**Finding the strain along [100] under uniaxial stress at which ThZrTiO6 (Cm) reaches a target transverse strain**

The question is at which strain along [100] under uniaxial stress the transverse strain of ThZrTiO6 (Cm) reaches 0.6 %, within 0.1 %. This can be answered with calculations using HSE06 in the unnamed code. Runs can be set up at -1.6, -0.8, +0.8 and +1.6 %, but not at any setting other than these.

I started at +0.8 %, which gives -0.3 %.
So far the result is too low, and because a crystal that is stretched in one direction usually shrinks across it, the search moves to -1.6 %. That run gives 0.6 %.
That is within the tolerance, so -1.6 % is the answer, with a value of 0.6 %. The search took two runs.